### Adjustment of biaxial strain in the (001) plane toward a set volume per atom for TaNb4N5 (Amm2)

At which biaxial strain in the (001) plane does the volume per atom of TaNb4N5 (Amm2) come to 11.097 Å³, within 0.020 Å³? This was answered with r2SCAN calculations in VASP 6.6.1. Runs were possible only at 0, +0.75, +1.5 and +2.25 %.

Run 1 was made at 0 % and gave 10.853 Å³. The last value came out too low. As stretching a crystal usually gives it more volume, the appropriate side was clear, and +0.75 % produced 10.970 Å³.

A straight line through the two latest runs gave about +1.56 % for the target, so the next run was at +1.5 %, the closest available. It gave 11.091 Å³. That met the target of 11.097 Å³ within the tolerance, which closed the search.

Below is the full sequence of runs, given in the order they were performed.

```
strain (%)  volume per atom (Å³)
0                         10.853
0.75                      10.970
1.5                       11.091
```